Calculations with PBEsol in VASP 6.6.1 were used to find the strain along [001] under uniaxial stress at which Al2GaInN4 (P-42m) has a volume per atom of 11.77 Å³, within 0.01 Å³. Only -1.6, -0.8, 0, +0.8 and +1.6 % are available as settings for these runs.

A value of 11.83 Å³ was obtained from the first run, at 0 %. So far the value is too high. The next setting, -0.8 %, was picked on the side indicated by the fact that stretching a crystal usually gives it more volume, and it gave 11.80 Å³.

The last two runs, joined by a straight line, reach the target at about -1.60 %. The run at -1.6 %, the nearest available setting, gave 11.77 Å³. The target of 11.77 Å³ is met within the tolerance, so no further runs were needed.